The search seeks, among 12 crystals of three elements, one with an effective hole mass of 0.188 mₑ to within 0.040 mₑ, calculating each candidate in turn with GLLB-SC in GPAW. Structures had previously been relaxed with r2SCAN.

Earlier calculations give the following minimum direct gaps for the candidates.

| candidate | structure | minimum direct gap (eV) |
|---|---|---|
| Mg3ZnSe4 | P-43m | 3.96 |
| Ga2AsP | R3m | 1.78 |
| Ge2Bi2Se5 | Cm | 0.97 |
| PbBrCl | Cmmm | 4.71 |
| GaBN2 | P3m1 | 4.55 |
| ZnCdTe2 | Cm | 1.51 |
| B3As2P | Imm2 | 2.36 |
| KBrO3 | R3m | 5.77 |
| CdPbSe2 | P6_3mc | 2.31 |
| Cs2TeCl6 | Fm-3m | 4.35 |
| ZnCd3S4 | Pm | 2.51 |
| Cd2TeSe | P-4m2 | 1.14 |

For crystals of three elements, earlier results indicate that the effective hole mass mostly rises with the minimum direct gap: a larger minimum direct gap usually means a larger effective hole mass. This informs the selection. The first calculation, of Mg3ZnSe4, yields 0.531 mₑ. The value is too high. ZnCd3S4 is calculated next, because its minimum direct gap of 2.51 eV is smaller. The result is 0.484 mₑ. To lower the result, ZnCdTe2, with a smaller minimum direct gap of 1.51 eV, is calculated next: 0.242 mₑ. The last two results, joined by a straight line, point to a minimum direct gap near 1.29 eV. Among those left, Cd2TeSe at 1.14 eV is closest, and it gives 0.207 mₑ. This crystal is therefore the one sought, and the search ends.